For Cr2O3 (R-3c), the task is to locate the biaxial strain in the (0001) plane that gives a minimum direct gap of 1.494 eV, with a tolerance of 0.003 eV. The runs are done with PBEsol in VASP. The calculations can only be run at the following settings: -0.5, 0, +0.5 and +1 %.

The first run, at 0 %, gives 1.453 eV. That is too low, and a single run does not show which way to move, so a second run follows at +1 %. It gives 1.502 eV.

With the target between the values at 0 % and +1 %, the next setting is +0.5 %, between the two, and the result is 1.495 eV. The result therefore meets the target of 1.494 eV within the tolerance, and we end the search. If we interpolate between the runs, the value 1.494 eV itself is reached at roughly +0.488 %.

The following table summarises the runs made, keeping the order in which they were done.

| strain (%) | minimum direct gap (eV) |
|---|---|
| 0 | 1.453 |
| 1 | 1.502 |
| 0.5 | 1.495 |